# Crystals of three elements selected by their minimum direct gap

Among 16 crystals of three elements, we search for one whose minimum direct gap equals 4.2 eV to within 0.2 eV. Each candidate is calculated in turn with rev-vdW-DF2 in CP2K 2026.2. As a starting point, the following table gives the mean nearest-neighbour distance of each candidate, taken from earlier calculations.

| candidate | structure | mean nearest-neighbour distance (Å) |
|---|---|---|
| PbBrCl | Cmmm | 2.9571 |
| Na2PtF6 | P-3m1 | 2.1042 |
| WSeS | Pm | 2.4622 |
| LuTlS2 | R-3m | 2.8205 |
| ZrHfO4 | Cmmm | 2.0821 |
| Ge2Sb2Te5 | P-3m1 | 3.0385 |
| YAl2N3 | Immm | 2.0789 |
| CsLi2Cl3 | Cmcm | 2.5333 |
| H3CCl | P2_1/c | 1.2419 |
| ZnCd2Te3 | I-4m2 | 2.7818 |
| AlBN2 | R3m | 1.6511 |
| Pb4Te3Se | R-3m | 3.2308 |
| SrWO4 | I4_1/a | 1.9259 |
| ZrHfO4 | I-4m2 | 2.0674 |
| Mg3CdSe4 | P-43m | 2.6165 |
| In2SeS | P-6m2 | 2.6214 |

Among crystals of three elements, a larger mean nearest-neighbour distance has mostly gone together with a smaller minimum direct gap in earlier results, and the search makes use of this.

The search starts with H3CCl, whose minimum direct gap is found to be 5.3 eV.

As the value is too high, the next candidate should have a larger mean nearest-neighbour distance. For AlBN2, with 1.6511 Å, the calculation gives 4.1 eV.

The value for AlBN2, 4.1 eV, lies close enough to 4.2 eV, which concludes the search after two runs.